**Ba3ZrTi2O9 (P-3m1): which share of Ba replaced by Sr gave the density we were after**

We wanted to find the share of Ba replaced by Sr at which Ba3ZrTi2O9 (P-3m1) had a density of 6.139 g/cm³, give or take 0.050 g/cm³. For that we ran rigid-ion Morse in LAMMPS. Only the settings 0, 33.3, 66.7 and 100 % are admissible for the calculations.

The first run, at 66.7 %, gave 5.473 g/cm³. The value was below the target, but a single point did not show the direction, so we tried 100 % next and got 5.137 g/cm³. Going by a straight line through the two latest results, the target sat at roughly 1 %. The closest setting on offer was 0 %, which came out at 6.130 g/cm³. This was close enough to 6.139 g/cm³, so no further runs were needed.

The table below lists every run described above, in the order they were made.

```
share replaced (%),density (g/cm³)
66.7,5.473
100,5.137
0,6.130
```